Crystals of space group Cm with a desired density

Among 10 crystals of space group Cm, we seek one with a density of 6.94 g/cm³ ± 0.05 g/cm³, computing candidates in turn with r2SCAN+D3(BJ) using VASP 6.6.1. Already known for all candidates is the mean atomic mass, shown below.

| candidate | mean atomic mass (u) |
|---|---|
| Bi3SbTe2Se2S2 | 122.6 |
| Hf2Sn2Se5S3 | 90.5 |
| Sb4TeSe5 | 100.9 |
| Bi3SbTeSe3S2 | 117.7 |
| ZrHf2Te5S | 124.3 |
| GaSbTeSe2 | 95.4 |
| GaB3P2N2 | 24.0 |
| WMoSe4 | 99.3 |
| BiAs3Te5Se | 115.1 |
| Sb2Te2S | 106.2 |

The choice is guided by earlier results for crystals of space group Cm: those with a higher mean atomic mass mostly have a higher density.

The first candidate, Bi3SbTeSe3S2, gives 6.85 g/cm³. To raise the result, the next candidate has a higher mean atomic mass: Bi3SbTe2Se2S2 at 122.6 u, yielding 6.86 g/cm³. Since the value lies below the target, we turn to ZrHf2Te5S, whose mean atomic mass is higher at 124.3 u. It gives 6.94 g/cm³. This crystal is the one sought, and the search ends.